Among 12 crystals that contain phosphorus, one with a formation energy within 0.03 eV/atom of -0.45 eV/atom is sought. Calculations are performed with PBEsol in Quantum ESPRESSO for a single candidate at a time. The volume per atom of each candidate is known from earlier calculations and is listed below.

```
candidate    structure  volume per atom (Å³)
Co2PF             R-3m                10.060
LiAlPBr         P6_3mc                23.906
NiAgPCl            R3m                16.343
AlInBiP            R3m                28.444
AlGa3P4          P-4m2                20.175
SrFe2P2         I4/mmm                15.784
AlGa2InP4           C2                21.367
Ga3In2As3P2         Cm                23.626
TaNbP2              C2                15.486
Ga4As3P          P-43m                22.004
Ga8SbAs2P5         R3m                21.697
Nb2AsP            Imm2                16.357
```

Earlier results for crystals that contain phosphorus show that those with a larger volume per atom mostly have a higher formation energy. This guides the choice of candidates.

1. The search begins with Nb2AsP, which gives -0.92 eV/atom.
2. This is too low, so a crystal with a larger volume per atom is taken next. The choice is Ga3In2As3P2, with a volume per atom of 23.626 Å³, and it gives -0.27 eV/atom.
3. A linear estimate from the last two results places the target near a volume per atom of 21.613 Å³. The nearest remaining candidate is Ga8SbAs2P5, with 21.697 Å³, which yields -0.31 eV/atom.
4. Since the result is too high, the search moves to a smaller volume per atom. The candidate AlGa3P4, whose volume per atom is 20.175 Å³, gives -0.45 eV/atom.

The calculation for AlGa3P4 gives -0.45 eV/atom, which meets the target. The search thus ends after four runs.